To determine at which strain along [001] under uniaxial stress the density of Co2NiSn2S2 (C2/m) comes to 7.51 g/cm³ (within 0.01 g/cm³), we performed a series of PBEsol calculations with VASP. Runs can be carried out only at -1, 0, +1 and +2 %, with no intermediate settings.

Starting at 0 %, we obtain 7.47 g/cm³. It is known that stretching a crystal usually lowers its density. As the value reached so far is too low, the search moves to the side this points to, where -1 % gives 7.50 g/cm³. Since this is within the tolerance, the search is complete after two runs.